## Finding the biaxial strain in the (001) plane that gives LaYTe6 (Amm2) a target density

We search for the biaxial strain in the (001) plane that brings the density of LaYTe6 (Amm2) to 6.910 g/cm³ within 0.010 g/cm³, using PBE+D3(BJ) in VASP 6.6.1. Runs are available at -1, -0.5, 0, +0.5 and +1 % and at no other setting.

The search begins at 0 %, which gives 6.860 g/cm³. It is known that stretching a crystal usually lowers its density. As the present result is too low, the search continues with −0.5 % and finds 6.909 g/cm³. This is within the tolerance, so the search ends.